### Adjustment of biaxial strain in the (0001) plane to obtain a prescribed band gap for ZnSiN2 (R3m)

The biaxial strain in the (0001) plane at which the band gap of ZnSiN2 (R3m) equals 2.778 eV within 0.010 eV is sought. Calculations are carried out with PBE0@PBE in GPAW 26.7.0. The crystal structures used here had been relaxed beforehand with PBE. Calculations can be performed only at -1.6, -0.8, 0, +0.8 and +1.6 %.

The initial setting is +1.6 %, for which the calculation gives 2.545 eV. With the first run made at a limit of the range and its value too low, settings on only one side are left for consideration. 0 % is selected next. The result is 2.717 eV. A straight line through the last two runs reaches the target at about -0.57 %. The nearest available setting, -0.8 %, is used next and gives 2.782 eV. With this result inside the tolerance, the search is complete after three runs.